Target for this series: a band gap of 2.27 eV for NaTaO3 (cubic perovskite), within 0.01 eV, by adjusting the pressure. Calculations are done with LDA+SOC in the unnamed plane-wave code. The structures used here are those obtained from a relaxation with LDA. Only the settings 0, 4, 8 and 16 GPa were available for the calculations.

The series began at 0 GPa, with a result of 2.13 eV.

Since the first run already sat at the end of the range and fell short of the target, the only settings left to test are on the opposite side. Setting 4 GPa was taken next and gave 2.17 eV.

According to a linear estimate based on the last two runs, the target lies at about 14.0 GPa. The nearest possible setting is 16 GPa, and it gave 2.27 eV.

This result falls within the accepted tolerance around the target of 2.27 eV. No further setting was tested.